Which thickness of a film with (111) faces brings the density of states near the Fermi level of Ni (fcc) to 1.925 states/eV per atom, give or take 0.010 states/eV per atom? Runs with AM05 in SIESTA settle it. The available runs cover 4, 6, 8 and 10 Å and nothing in between.

At 8 Å, the first calculation yields 1.779 states/eV per atom. To see which way the value moves after a first result that is too low, we add a run at 4 Å and obtain 1.975 states/eV per atom. The target lies between the results at 4 Å and 8 Å, so the next run goes to 6 Å, between the two. It gives 1.918 states/eV per atom. This lies close enough to the target to end the search.